Target volume per atom of AlBiO3 (R3c): scan over pressure

The question was at which pressure the volume per atom of AlBiO3 (R3c) would come to 10.903 Å³, with a tolerance of 0.030 Å³. Calculations with PBEsol in GPAW were used to answer it. Calculations were possible only at 0, 2.5, 5 and 10 GPa, so the search was restricted to these settings.

The search began with a run at 0 GPa and a result of 11.088 Å³. The result was too high, and it is known that pressure lowers the volume per atom. The search therefore moved to 5 GPa, which gave 10.723 Å³. A straight line through the last two runs reached the target at about 2.5 GPa. The nearest available setting was 2.5 GPa, which gave 10.895 Å³. This was within the tolerance, and the search ended there.